### Which biaxial strain in the (001) plane gives Cu2ZnSnS4 (I-4) the required density

r2SCAN calculations in the unnamed code locate the biaxial strain in the (001) plane that gives Cu2ZnSnS4 (I-4) a density of 4.61 g/cm³, within 0.01 g/cm³. We can run calculations only at 0, +1.2, +2.4 and +3.6 %.

The first run, at +1.2 %, gives 4.56 g/cm³.
The current result is too low, and stretching a crystal usually lowers its density. The search therefore tries 0 % next and obtains 4.60 g/cm³.
This lies within the tolerance around the target of 4.61 g/cm³, so the search stops after two runs.